Which of 8 crystals that contain indium has a Young's modulus of 91.4 GPa, within 2.0 GPa? The Young's modulus is calculated with MACE-MPA-0 in MACE, one candidate at a time.

The following table lists the mean nearest-neighbour distance of the candidates. All values come from earlier calculations.

```
candidate   structure  mean nearest-neighbour distance (Å)
InCuSn2         P-6m2                               2.7867
AlIn3Sb3As        R3m                               2.6600
Al2InAsP2          Cm                               2.4313
LaInTeO           R3m                               2.6711
ScIn3Cu4O8       C2/m                               1.9379
AlIn5Ni3         P3m1                               2.6195
Al3In3AsP5       P3m1                               2.4632
InNO4          P3_121                               1.5211
```

The choice follows a trend seen in earlier results for crystals that contain indium. Those with a larger mean nearest-neighbour distance mostly have a lower Young's modulus.

The first candidate is AlIn5Ni3. Its Young's modulus comes out at 87.1 GPa. This is too low. So a crystal with a smaller mean nearest-neighbour distance is next: Al3In3AsP5, with a mean nearest-neighbour distance of 2.4632 Å. It gives 89.4 GPa. This is the crystal that was looked for. The search took two runs.